**Finding the biaxial strain in the (0001) plane that gives AlGa5N6 (P3m1) a wanted minimum direct gap**

We want the minimum direct gap of AlGa5N6 (P3m1) to be 1.649 eV, within 0.010 eV, and vary the biaxial strain in the (0001) plane to get there. The calculations use PBE in CP2K 2026.2. The available settings are -1.2, 0, +1.2 and +2.4 %. Runs at other values are not possible.

The first run, at +1.2 %, gives 1.823 eV. This is too high, and one run does not show which way to go, so a second run is made at -1.2 %. It gives 1.921 eV.

That moved away from the target. Going the other way, to +2.4 %, gives 1.650 eV. With this, the target 1.649 eV is met within the tolerance. The search is complete.